We seek a crystal among 8 point defects in crystals that contain copper with a change in volume per atom of 1.570 %, within 0.200 %. The change in volume per atom is computed for one candidate at a time. The calculations use optPBE-vdW in VASP.

The table gives the distance to the site's neighbours for each candidate. These values come from earlier calculations.

| candidate | crystal structure | defect | mean distance to neighbours (Å) |
|---|---|---|---|
| Ga3CuAs2Te2 | P-4m2 | Bi-doped, cell of 32 atoms | 2.7161 |
| MgCu2SiS4 | Pmn2_1 | B-doped, cell of 32 atoms | 1.9633 |
| CuAgHgGeTe4 | I-4 | Sb-doped, cell of 32 atoms | 2.9032 |
| CuBS2 | I-42d | Ag-doped, cell of 40 atoms | 2.4591 |
| Mg2GaCuSe4 | I-42m | As-doped, cell of 40 atoms | 2.5096 |
| CuIrGeS4 | Imma | Al-doped, cell of 28 atoms | 2.4192 |
| Cu2ZnSnSe4 | I-42m | Si-doped, cell of 32 atoms | 2.3767 |
| HfCu2Te3 | C2/m | Ag-doped, cell of 24 atoms | 2.8897 |

The choice rests on earlier results for point defects in crystals that contain copper. There, a larger distance to the site's neighbours mostly comes with a larger change in volume per atom.

The first calculation is for Sb-doped CuAgHgGeTe4. It yields 1.794 %. The value is too high. We choose Ag-doped HfCu2Te3, whose distance to the site's neighbours is smaller, at 2.8897 Å. It returns 1.494 %. This matches the target of 1.570 %. The crystal sought is found after two runs.